### Screening of crystals that contain phosphorus with respect to estimated Vickers hardness

A crystal with an estimated Vickers hardness of 5.02 GPa, within 0.10 GPa, was searched for among 11 crystals that contain phosphorus. To this end, the estimated Vickers hardness was computed with SevenNet 0.13.0, using SevenNet-0, for one candidate at a time.

The mean nearest-neighbour distance of each candidate, as known from earlier calculations, is listed in the following table.

| candidate | structure | mean nearest-neighbour distance (Å) |
|---|---|---|
| AlGaIn3P5 | C222_1 | 2.481 |
| Ga3BP4 | P-43m | 2.161 |
| Al3InBP5 | Cm | 2.249 |
| Al3In3Sb2As3P | P31m | 2.536 |
| Al3BAs2P2 | Pm | 2.230 |
| B2PN | I-42d | 1.699 |
| GaInAsP | I2_12_12_1 | 2.470 |
| Ga5InAs5P | P1 | 2.464 |
| Ga3InSb2P2 | R3m | 2.496 |
| In2AsP | Pmn2_1 | 2.596 |
| Al2In3As4P | R3m | 2.545 |

For crystals that contain phosphorus, earlier results indicate that the estimated Vickers hardness is mostly lower when the mean nearest-neighbour distance is larger. This relation was applied in selecting the candidates.

The first candidate was GaInAsP, for which an estimated Vickers hardness of 3.80 GPa was obtained. As the value was too low, Ga5InAs5P was taken next because of its smaller mean nearest-neighbour distance of 2.464 Å. A value of 3.85 GPa was obtained. The value being below the target, the next candidate was Al3InBP5, which has a smaller mean nearest-neighbour distance (2.249 Å). It gave 5.03 GPa. This crystal is therefore the one that was sought, and the search was ended.